Among 11 crystals of space group R-3m, we seek one with a transverse speed of sound of 3.84 km/s ± 0.07 km/s, computing candidates in turn with PET-OMAD-S using UPET.

The mean nearest-neighbour distance of each candidate is known from earlier calculations, as listed below.

```
candidate  mean nearest-neighbour distance (Å)
ZrTa2B6                                  2.002
Zr5Al2C3                                 2.423
V2AlC                                    2.184
CsYS2                                    2.915
Hf2SiC                                   2.396
HfTiGe2                                  2.593
Ti2Ta2VC5                                2.151
MgZrH6                                   1.955
NaYS2                                    2.766
LiCoO2                                   1.950
Sn2TeS                                   2.955
```

Among crystals of space group R-3m, a larger mean nearest-neighbour distance has mostly gone with a lower transverse speed of sound in earlier results, and this guides the search.

1. For Sn2TeS, the first candidate, the transverse speed of sound is 2.00 km/s.
2. To raise the result, the next candidate has a smaller mean nearest-neighbour distance: Ti2Ta2VC5 at 2.151 Å, yielding 4.29 km/s.
3. A linear estimate places the target near a mean nearest-neighbour distance of 2.309 Å. The closest remaining candidate, Hf2SiC at 2.396 Å, yields 2.68 km/s.
4. Linear estimation suggests a mean nearest-neighbour distance of about 2.219 Å. Among those left, V2AlC (2.184 Å) is closest, with a result of 3.87 km/s.

With this result, the crystal matching 3.84 km/s is found.